Selection by minimum direct gap within crystals that contain nitrogen

Among 14 crystals that contain nitrogen, a crystal is sought whose minimum direct gap lies within 0.20 eV of 5.62 eV. The minimum direct gap is obtained candidate by candidate from PBE0 calculations in the unnamed code. Prior to these calculations, the crystal structures had been relaxed with PBEsol.

Each candidate's mean atomic mass, known beforehand, is given in the following table.

```
candidate   structure  mean atomic mass (u)
AlGaIn4N6        P3m1                 53.34
Sc2Al3GaN6         Cm                 27.05
Sc3InN4          R-3m                 38.21
ScInN2             Cm                 46.95
MgSiN2          I-42d                 20.10
ZnGeN2            R3m                 41.51
Sc3AlN4          R-3m                 27.23
Si2N2O         Cmc2_1                 20.04
Si3Ge3N8           Pm                 29.59
ScInN2         P4/mmm                 46.95
Sc4AlN5          R-3m                 27.68
ScAlN2           R-3m                 24.99
Sc2GaInN4      P2_1/m                 41.31
GaIn3N4           R3m                 58.78
```

Earlier results for crystals that contain nitrogen show that those with a higher mean atomic mass mostly have a smaller minimum direct gap, and this guides the choice of candidates. The first candidate is ScInN2 (P4/mmm), whose minimum direct gap comes out as 2.77 eV. Since the value falls short of the target, the next candidate was chosen with a lower mean atomic mass. This is Sc3AlN4, at 27.23 u, and the result was 3.37 eV. Because the result is too low, a candidate with a lower mean atomic mass followed, namely Si2N2O with 20.04 u. The calculated value is 7.29 eV. A straight line through the last two results places the target at a mean atomic mass of about 23.10 u. Of the remaining candidates, ScAlN2 comes nearest, at 24.99 u, and it gave 3.44 eV. Joining the last two results by a straight line gives a mean atomic mass of about 22.19 u for the target. Among those left, MgSiN2 (20.10 u) is nearest, and its result was 5.68 eV. The calculation for MgSiN2 gave 5.68 eV, which meets the target. This completes the search after five runs.